The elastic constant C33 across crystals that contain oxygen: finding a match

In this exercise we look among 11 crystals that contain oxygen for one with an elastic constant C33 of 212.99 GPa, within 5.00 GPa. The elastic constant C33 is calculated for one candidate at a time with MACE-MPA-0 in MACE. For every candidate the formation energy is known from earlier calculations, and the table below summarises these values.

```
candidate       structure  formation energy (eV/atom)
SrTiO3                R3m                     -3.2976
ZnSiO3               R-3c                     -2.0535
YGaIn2O6            P-6m2                     -2.1729
Zn2Cd2GeSn3O12         R3                     -1.6138
Y2AlInO6               R3                     -2.9831
Ba3Ru2O7           I4/mmm                     -2.0326
Zr2HfNbO8            R-3m                     -3.2589
Cs3NbO8             I-42m                     -1.5368
Ba3Bi2O6           I4/mmm                     -2.1433
LaYSc2O6            P-3m1                     -3.6500
MgCuO2                R3m                     -1.6317
```

For crystals that contain oxygen, earlier results suggest that a higher formation energy mostly goes with a lower elastic constant C33. This trend helps us decide which candidate to try next. The calculation for MgCuO2, our first candidate, yields 177.72 GPa. Too low. A crystal with a lower formation energy should bring us closer, so we try Ba3Ru2O7 with -2.0326 eV/atom, which gives 186.87 GPa. A straight line through the last two results puts the target at a formation energy of about -3.1770 eV/atom. Nearest remaining: Zr2HfNbO8 (-3.2589 eV/atom), which gives 311.06 GPa. A straight line through the last two results puts the target at a formation energy of about -2.2905 eV/atom. Of the candidates left, YGaIn2O6 is closest, at -2.1729 eV/atom. It gives 214.15 GPa. This is the crystal we wanted, found after four runs.